**Search over biaxial strain in the (001) plane for a given mean nearest-neighbour distance of CrWMo6N8 (Pm)**

For CrWMo6N8 (Pm), the mean nearest-neighbour distance depends on the biaxial strain in the (001) plane. Runs with LDA in VASP find the biaxial strain in the (001) plane that gives 2.120 Å, within 0.001 Å. Runs are possible only at -2, -1, 0, +1 and +2 %.

At +1 %, the first run gives 2.112 Å. The value so far is too low. Since stretching a crystal usually moves its atoms apart, the next setting is +2 %. It gives 2.120 Å. The result is close enough to the target. No further run is needed.